For B2AsN (P-4m2), the question was at which biaxial strain in the (110) plane its in-plane stress would equal -2.011 GPa, to within 0.400 GPa. Runs with GFN1-xTB in tblite were made to answer it. Only the settings -1, -0.5, +0.5 and +1 % were available for the runs.

The first value obtained, at +0.5 %, was 2.176 GPa. At this stage the result was too high. It is known that more stretching needs more tensile stress, so the search moved to -0.5 %. There the value was -2.261 GPa. Since this fell within the tolerance, the search stopped after two runs. Between the runs, an interpolation gave about -0.444 % as the setting for exactly -2.011 GPa.